Question: at what share of Ti replaced by Zr does the shear modulus of TiB2 (P6/mmm) reach 224 GPa, within 2 GPa? I answered this with PET-OMAD-S calculations in UPET. The setting can only take the values 0, 33.3, 66.7 and 100 %.

I began at 100 % and got 201 GPa. Too low at the extreme setting means the remaining settings are all on one side. The next run uses 66.7 % and returns 212 GPa. A straight line through the last two runs hits the target at about 30 %. The nearest available setting is 33.3 %, which gives 223 GPa. That is within the tolerance of the target, so the search stops here after three runs.